Calculations with MACE-MPA-0, performed in MACE, are used to locate the strain along [100] under uniaxial stress at which CuPdSn8 (C222) has a uniaxial stress of 0.464 GPa, within 0.100 GPa. Within this study, a crystal can be computed at -2.4, -1.2, +1.2 and +2.4 % only.

The first run, at -1.2 %, gives -0.554 GPa. It is well established that more stretching needs more tensile stress. As the current result was too low, the setting +2.4 % was the sensible next choice, and it returned 1.038 GPa.

Drawing a straight line through the last two points places the target near +1.1 %. The run is made at +1.2 %, the nearest possible setting, and returns 0.529 GPa. This meets the target within the tolerance, and three runs were needed in all.

The table below lists every run described above, in the order in which the runs were carried out.

<table>
<tr><th>strain (%)</th><th>uniaxial stress (GPa)</th></tr>
<tr><td>-1.2</td><td>-0.554</td></tr>
<tr><td>2.4</td><td>1.038</td></tr>
<tr><td>1.2</td><td>0.529</td></tr>
</table>